### Finding the biaxial strain in the (0001) plane for a target volume per atom in Mn3Al3IrSn (P-6m2)

At which biaxial strain in the (0001) plane does the volume per atom of Mn3Al3IrSn (P-6m2) come to 14.49 Å³, within 0.02 Å³? This is answered with calculations in MACE 0.3.16, using MACE-MPA-0. The only settings that can be computed are -2.4, -1.6, -0.8 and 0 %.

We begin with a run at −0.8 %. This gives 14.35 Å³.

The last value was too low. It is known that stretching a crystal usually gives it more volume. We therefore try 0 %. With this setting the result is 14.50 Å³.

That meets the target of 14.49 Å³. No further runs are needed.